Finding the biaxial strain in the (10-10) plane that gives InCuSe2 (R3m) a target density

For InCuSe2 (R3m), we search for the biaxial strain in the (10-10) plane that gives a density of 5.487 g/cm³ within 0.007 g/cm³, using PBE in CP2K. A run is possible at -2.25, -1.5, -0.75 and 0 %, and at no setting in between or beyond.

The search begins at 0 %, which gives 5.442 g/cm³. So far the result is too low. Because stretching a crystal usually lowers its density, the next run uses -1.5 % and obtains 5.532 g/cm³. A straight line through the last two runs reaches the target at about -0.75 %. The nearest available setting is -0.75 %, which gives 5.487 g/cm³. The target, 5.487 g/cm³, is reached within the tolerance, and the search stops.